# Locating the biaxial strain in the (001) plane at which CsO (Immm) reaches a target band gap

Using GPAW with HSE06@PBE, we locate the biaxial strain in the (001) plane at which CsO (Immm) reaches a band gap of 3.268 eV to within 0.008 eV. We relax all crystal structures with r2SCAN before these calculations. The available settings are limited to -1.2, 0, +1.2 and +2.4 %.

Our starting point is 0 %, with a result of 3.373 eV. The result lies above the target, so we probe +2.4 % to see which way the value moves. This run gives 3.273 eV. This value is within the tolerance, which ends the search.